### Finding the biaxial strain in the (0001) plane for a target mean nearest-neighbour distance in WMoO4 (P-6m2)

The goal is a mean nearest-neighbour distance of 1.9999 Å for WMoO4 (P-6m2), within 0.0010 Å. The setting varied is the biaxial strain in the (0001) plane. Calculations use LDA in GPAW. The available settings are limited to -3, -2, -1 and 0 %.

The starting setting is -3 %. The calculated value there is 1.9849 Å. The current value is too low. It is known that stretching a crystal usually moves its atoms apart. The search therefore moves to -2 %, which gives 1.9923 Å. A linear estimate from the last two runs puts the target near -1.0 %. The closest setting that can be used is -1 %. It gives 2.0000 Å. The result is close enough to the target. The search finishes after three runs.